This example shows how to search for the strain along [010] under uniaxial stress that brings the mean nearest-neighbour distance of AlGa3AsP3 (Cm) to 2.3758 Å, within 0.0008 Å. Each run is a WC calculation in GPAW 26.7.0. Runs are possible at -3, -1.5, 0, +1.5 and +3 %, and at no other settings in between or beyond these.

Starting at 0 %, we obtain 2.3817 Å. So far the value is too high. Since stretching a crystal usually moves its atoms apart, the next setting to try is -3 %, which gives 2.3680 Å. The last two runs define a straight line, which crosses the target near -1.3 %. The closest setting on offer is -1.5 %. It gives 2.3762 Å. This is within the tolerance, so the search ends here.